The question for CuRuWMo (Pmm2) is at which pressure its volume per atom reaches 14.17 Å³, within 0.03 Å³. We answer it with PET-MAD-S 1.6 calculations in UPET. Keep in mind that the calculations can only be done at 0, 2.5, 5, 7.5 and 10 GPa.

First up is 10 GPa, giving 13.64 Å³.
So far the result is too low. We know that pressure lowers the volume per atom, so that points to 5 GPa as the next setting. It gives 13.89 Å³.
From the last two runs, a linear estimate lands at about -0.6 GPa. The closest setting we can use is 0 GPa. Result: 14.16 Å³.
That result is within the tolerance, which wraps up the search after three runs.